This search looks among 17 films that contain iodine for one whose electron affinity is 2.4 eV within 0.1 eV, calculating candidates one by one with PBEsol in the unnamed code.

For each candidate, the band gap has already been calculated, and these values are collected in the following table.

| candidate | crystal structure | film | band gap (eV) |
|---|---|---|---|
| CuAgI2(11-20) | P3m1 | 8.6 Å | 1.552 |
| Rb2SiI5Br(100) | I4mm | 15.8 Å | 0.316 |
| SrBiIO2(100) | Cmcm | 11.7 Å | 1.594 |
| InTlI2(010) | – | 12 Å, Tl at the surface | 1.281 |
| Cs2PtI2Br4(110) | – | 8 Å, I at the surface | 0.889 |
| Li2HIO(001) | Pnma | 13.0 Å | 3.853 |
| Cs3RbI2Br2(10-10) | R-3m | 6.0 Å | 3.108 |
| Na3I2Br(11-20) | P-6m2 | 6.5 Å | 3.526 |
| CuI(110) | zinc blende | 10.5 Å | 1.595 |
| PtI2(001) | P2_1/c | 6.8 Å | 0.349 |
| Cs3Rb3IBr2Cl3(100) | Cmm2 | 8.7 Å | 3.690 |
| Cd2As3I(001) | C2/c | 7.8 Å | 0.383 |
| AlGaAg2As2I2(100) | C2 | 15.3 Å | 0.569 |
| SrCaSbI(110) | P4/mmm | 13.2 Å | 0.318 |
| InI(010) | – | 12 Å, In at the surface | 1.304 |
| AgIO4(001) | I4_1/a | 5.8 Å | 0.206 |
| NaInI2(010) | – | 12 Å, Na at the surface | 1.361 |

Earlier results for films that contain iodine show that those with a larger band gap mostly have a smaller electron affinity, and this guided the choice of candidates.

1. Starting with Li2HIO(001), the calculated electron affinity is 2.0 eV.
2. The value falls short of the target, so the next candidate has a smaller band gap. This is Na3I2Br(11-20), with 3.526 eV, and it gives 2.4 eV.

Since this result lies within the tolerance, the crystal is the one sought, and no further candidates were needed.